### Tuning the formation energy of Cu3AsS4 (P-43m) by share of S replaced by Se

This search looks for the share of S replaced by Se that gives Cu3AsS4 (P-43m) a formation energy of -0.2273 eV/atom, within 0.0030 eV/atom. All runs use HSE06 in the unnamed plane-wave code. Calculations can be done for 0, 25, 50, 75 and 100 % and for no other settings.

At 100 %, the first calculation gives -0.2151 eV/atom. Run one was at an extreme setting. The value was above the target. Only one direction is left to search. 50 % was tried next. Result: -0.2408 eV/atom. Drawing a straight line through the two latest runs points to about 76 %. So the next run is at 75 %, which gives -0.2263 eV/atom. This lies within the tolerance. The search ends.